For Sr2TiFeO6 (Fm-3m), which strain along [110] under uniaxial stress gives a mean nearest-neighbour distance of 2.0541 Å, within 0.0010 Å? I find out by running r2SCAN calculations in VASP 6.6.1. For this exercise, runs are possible at -1.5, 0, +1.5 and +3 % only.

My first run, at 0 %, gives 2.0620 Å. The current result is too high. I use the fact that stretching a crystal usually moves its atoms apart to choose the side, and run -1.5 %. The result is 2.0543 Å. The result lies within the tolerance, so I am done after two runs.